## Finding the strain along [001] under uniaxial stress that gives MnCoPd2 (Pmmm) a wanted volume per atom

Question: what strain along [001] under uniaxial stress gives MnCoPd2 (Pmmm) a volume per atom of 14.17 Å³, within 0.01 Å³? Runs at several settings with PBE in GPAW 26.7.0 answer it. The calculations are limited to -0.5, 0, +0.5 and +1 %, and no other settings are possible.

Starting at 0 %, the value comes out as 14.11 Å³. The value so far is too low. Since stretching a crystal usually gives it more volume, the next setting should lie on the side that corrects this, so the next run uses +1 %. It gives 14.17 Å³. Since this lies within the tolerance, the setting is accepted and the search ends.